Which strain along [1-100] under uniaxial stress brings the minimum direct gap of TiSiC2 (P3m1) to 1.193 eV within 0.010 eV? PBE runs in GPAW decide it. Only 0, +1.5, +3 and +4.5 % are available as settings.

Start at +1.5 %, giving 1.275 eV. Too high. A second run at +3 % shows which way to go. It gives 1.199 eV. This is within tolerance, and the search ends after two runs.